Control of the minimum direct gap of KNbO3 (cubic perovskite) through the biaxial strain in the (001) plane

The aim was a minimum direct gap of 1.946 eV for KNbO3 (cubic perovskite), within 0.007 eV, by varying the biaxial strain in the (001) plane. Calculations used PBE in SIESTA. Only 0, +1, +2 and +3 % are available as settings for the runs.

A first calculation at 0 % yields 2.092 eV. The result of the first run was too high. That run used a setting at the end of the range, so only one side was left to search. With +2 %, the value was 2.003 eV.

A straight line through the last two runs reaches the target at about +3.3 %. The nearest available setting is +3 %, which gives 1.949 eV. The search stops here, since the result matches 1.946 eV within the tolerance.

The table summarizes the runs described above in chronological order.

```
strain (%),minimum direct gap (eV)
0,2.092
2,2.003
3,1.949
```